# Strain along [001] under uniaxial stress and the density of NbAsO4 (Pna2_1)

We search for the strain along [001] under uniaxial stress that brings the density of NbAsO4 (Pna2_1) to 4.847 g/cm³ within 0.005 g/cm³, using PBEsol in Quantum ESPRESSO. We can run calculations only at 0, +0.8, +1.6 and +2.4 %.

A first calculation at 0 % returns 4.890 g/cm³. The current result is too high, and stretching a crystal usually lowers its density. The search therefore tries +1.6 % next and obtains 4.835 g/cm³. With the target bracketed by 0 % and +1.6 %, the next setting is +0.8 %. It returns 4.862 g/cm³. This search ends without a qualifying setting. The neighbouring settings +0.8 % and +1.6 % bracket the target of 4.847 g/cm³, and neither falls within the tolerance. The closest result belongs to +1.6 %, at 4.835 g/cm³. Linear interpolation between the two results gives about +1.24 % for the target.